## Controlling the density of KLaTi2O6 (Amm2) with the biaxial strain in the (001) plane: a worked exercise

The task is to find the biaxial strain in the (001) plane that brings the density of KLaTi2O6 (Amm2) to 5.053 g/cm³, within 0.005 g/cm³. Each run is a calculation with PET-OMAD-S in UPET 0.3.1. The allowed settings are -0.5, 0, +0.5 and +1 %, and no others.

Start with a run at 0 %. This gives 5.123 g/cm³. Physics helps here: stretching a crystal usually lowers its density. The current value is too high. So we move to +1 %. Its result is 5.052 g/cm³. That is close enough to 5.053 g/cm³. No further run is needed. For exactly 5.053 g/cm³, interpolation between the runs suggests about +0.986 %.